### Which of the films that contain carbon has the wanted minimum direct gap

The question is which of 11 films that contain carbon has a minimum direct gap of 2.0 eV, within 0.1 eV. I calculate the minimum direct gap with PBE in VASP, one candidate at a time.

The mean nearest-neighbour distance of each candidate is known from earlier calculations and appears in the table below.

| candidate | crystal structure | film | mean nearest-neighbour distance (Å) |
|---|---|---|---|
| Cs2PtC2(11-20) | P-3m1 | 8.6 Å | 2.1658 |
| In2CO(11-20) | P3m1 | 3.7 Å | 2.1081 |
| SnCO4(100) | I-4 | 9.7 Å | 1.5048 |
| Ca4TeCI2(010) | C2/m | 10.4 Å | 2.6928 |
| HfC(0001) | P6_3/mmc | 4.6 Å | 2.1566 |
| BaCO3(11-20) | R3m | 10.8 Å | 1.5888 |
| Si5SnC6(10-10) | P31m | 14.3 Å | 1.8786 |
| SiSnC2(110) | I-42d | 10.1 Å | 1.9366 |
| MgAl2C2(10-11) | P-3m1 | 5.2 Å | 2.0726 |
| CaC2(001) | Cmcm | 9.5 Å | 1.7367 |
| KCaCO3F(11-20) | P-6m2 | 5.2 Å | 1.7986 |

The choice follows a trend from earlier results for films that contain carbon: a larger mean nearest-neighbour distance mostly comes with a smaller minimum direct gap.

First comes Ca4TeCI2(010). Its minimum direct gap is 0.6 eV.

Too low, so I move to a smaller mean nearest-neighbour distance. Cs2PtC2(11-20) has 2.1658 Å and comes out at 0.9 eV.

The result falls short, so a crystal with a smaller mean nearest-neighbour distance comes next. For Si5SnC6(10-10) (1.8786 Å) I get 2.1 eV.

It falls within the tolerance, so this crystal is the one, found after three runs.